## A wanted mean nearest-neighbour distance among crystals that contain cobalt

The search covers 13 crystals that contain cobalt. Goal: a mean nearest-neighbour distance of 2.5089 Å, within 0.0200 Å. Each candidate is run separately with MACE-MPA-0 in MACE.

Known in advance, the mean atomic mass of each candidate is listed below:

\begin{tabular}{lrr}
\hline
candidate & structure & mean atomic mass (u) \\
\hline
CdCoB2 & Amm2 & 48.24 \\
CoAg2SnS4 & I-42m & 65.20 \\
Al5CoNi4 & P4/m & 42.86 \\
Zr4CoHg & I422 & 104.07 \\
Ta2CoO6 & P4\_2/mnm & 57.43 \\
Co3PtSi2Ge2 & Amm2 & 71.66 \\
V2MnCoBi2 & R3m & 105.62 \\
V2FeCo5N2 & Fmmm & 48.04 \\
Fe3CoB4 & Pmn2\_1 & 33.71 \\
CoAgRu2 & P6/mmm & 92.24 \\
Co3Au3Ru2 & P4mm & 121.23 \\
Co2RuMo & P4/mmm & 78.72 \\
Ce2CoO4 & I4/mmm & 57.60 \\
\hline
\end{tabular}

The choice rests on earlier results for crystals that contain cobalt. There, the mean nearest-neighbour distance is mostly larger where the mean atomic mass is higher. To begin, CoAg2SnS4 was calculated. It gives 2.3621 Å. The last result is below the target, so the search moves to a higher mean atomic mass. Co2RuMo, with 78.72 u, gives 2.5985 Å. A straight line through the last two results puts the target at a mean atomic mass of about 73.60 u. Closest among those left is Co3PtSi2Ge2 (71.66 u), which gives 2.3952 Å. In total, three runs were made. Following the rule that guided the search, the results point to a mean atomic mass between 71.66 u and 78.72 u. No untried candidate has a mean atomic mass there. The closest one was Co2RuMo, at 2.5985 Å. This ends the search without a match.